### Finding the biaxial strain in the (0001) plane that gives Zr2Hf2C3N (R-3m) a target strain normal to the plane

Which biaxial strain in the (0001) plane brings the strain normal to the plane of Zr2Hf2C3N (R-3m) to −0.445 %, within 0.050 %? Calculations with r2SCAN in VASP can answer this. Calculations can only be run at the following settings: -1, -0.5, +0.5 and +1 %.

At +0.5 %, the calculation gives −0.237 %. At this point the result is too high. It is known that a crystal that is stretched in a plane usually gets thinner across it, so the search moves to +1 %. This gives −0.477 %. This agrees with −0.445 % within the tolerance, so no further runs are needed. An interpolation between the runs places −0.445 % itself near +0.933 %.